Which of 13 crystals that contain iodine has a band gap of 0.7 eV, within 0.1 eV? Each candidate is calculated in turn. The calculations use PBE+D3(BJ) in CP2K 2026.2. For each candidate, the formation energy is known from previous calculations. The table collects these values.

| candidate | formation energy (eV/atom) |
|---|---|
| Zn2PI (P3m1) | −0.38 |
| Au2IBr (Amm2) | −0.12 |
| RbSrIBr2 (P4/mmm) | −2.05 |
| Cs6IBrO2 (P4/mmm) | −1.36 |
| Hg2PI (P3m1) | −0.12 |
| NaLaBiI (P4/mmm) | −1.19 |
| AuSbPI (Pmc2_1) | 0.06 |
| Bi2S2ICl (Pmn2_1) | −0.68 |
| Ca8SbAsP2I4 (P-1) | −1.56 |
| LiBiI4 (C2/m) | −1.04 |
| Bi4S4ICl3 (Pm) | −0.71 |
| RbPbIBr2 (P4/mmm) | −1.36 |
| ZnPbAsI (Pmm2) | −0.16 |

Among crystals that contain iodine, a higher formation energy mostly goes with a smaller band gap. Earlier results show this. The choice of candidate follows from it.

The opening candidate is Bi4S4ICl3, with a result of 1.5 eV. That is too high. The next candidate has a higher formation energy. It is ZnPbAsI, with a formation energy of −0.16 eV/atom. It gives 0.0 eV. Linear estimate: the target lies at a formation energy of about −0.42 eV/atom. Among those left, Zn2PI is closest, with −0.38 eV/atom. It gives 0.8 eV. Zn2PI gives 0.8 eV. That meets the target of 0.7 eV. The search took three runs.